The task in this exercise is to find the biaxial strain in the (001) plane that brings the strain normal to the plane of SiGe3 (P-4m2) to 2.3 %, to within 0.2 %, using PBEsol as implemented in Quantum ESPRESSO 7.5. Calculations are available only at the following settings: -3, -1.5, +1.5 and +3 %.

A first calculation at +3 % returns −2.3 %. So far the result is too low. We know that a crystal that is stretched in a plane usually gets thinner across it. Following that, the next run uses +1.5 % and yields −1.2 %. A straight line through the last two runs reaches the target at about −3.3 %. The nearest available setting is −3 %, which gives 2.3 %. This is within the tolerance, so the search ends.